The strain along [100] under uniaxial stress at which TaCoIrRu (Pmmm) reaches the wanted Fermi velocity

For TaCoIrRu (Pmmm), we want a Fermi velocity of 3.93 ×10⁵ m/s (within 0.01 ×10⁵ m/s) and ask which strain along [100] under uniaxial stress gives it. Calculations with r2SCAN in GPAW were used to find out. The runs were limited to -1.6, -0.8, 0, +0.8 and +1.6 %, so no other settings were available to us.

We started at -1.6 % and got 3.88 ×10⁵ m/s. The value from the first run, at the extreme setting, was too low. With only one direction left to go, we moved on to -0.8 %. This run gave 3.92 ×10⁵ m/s. That is within the tolerance, so the search stops here.